Finding the pressure that gives C (diamond) the wanted volume per atom

I want to know at which pressure the volume per atom of C (diamond) comes to 5.567 Å³, within 0.007 Å³. To find out, I run LCBOP calculations in LAMMPS. I can only run the calculation at the following settings: 0, 4, 8 and 12 GPa.

A run at 0 GPa comes first, and it yields 5.665 Å³. My result is too high at this point. Since pressure lowers the volume per atom, the next setting should be 8 GPa. It gives 5.567 Å³. That meets the tolerance, and the search is complete.